Calculations with PBEsol in the unnamed plane-wave code are used to find out at which shear strain between [001] and [010] the mean nearest-neighbour distance of W3Si4Ge2 (C2/m) equals 2.5897 Å, within 0.0005 Å. Only the following settings are available for runs: 0, +1.5, +3 and +4.5 %.

At 0 %, the starting point, the result is 2.5987 Å. The result at the extreme setting exceeds the target, which leaves settings on a single side. Of these, +1.5 % is the next to run, and it returns 2.5973 Å. We moved in the right direction, but not far enough. The next run, at +3 %, gives 2.5947 Å. Not far enough yet. The next setting along the same direction is +4.5 %, and it gives 2.5895 Å. That is within the tolerance, and the search is complete. For the exact value of 2.5897 Å, interpolation between the runs gives a setting of about +4.44 %.